Finding the biaxial strain in the (001) plane that gives MgZnO2 (Pmn2_1) a chosen density

Target: a density of 4.14 g/cm³ for MgZnO2 (Pmn2_1), within 0.01 g/cm³. The setting to vary is the biaxial strain in the (001) plane. All runs use PBE in VASP 6.6.1. Only -0.8, 0, +0.8 and +1.6 % can be used. Other settings are not available for runs.

The opening run uses 0 %. It yields 4.11 g/cm³. The value so far is too low. It is known that stretching a crystal usually lowers its density. The next setting is therefore −0.8 %. It gives 4.15 g/cm³. This lies within the tolerance. The search took two runs. By interpolation, the setting for exactly 4.14 g/cm³ is about −0.600 %.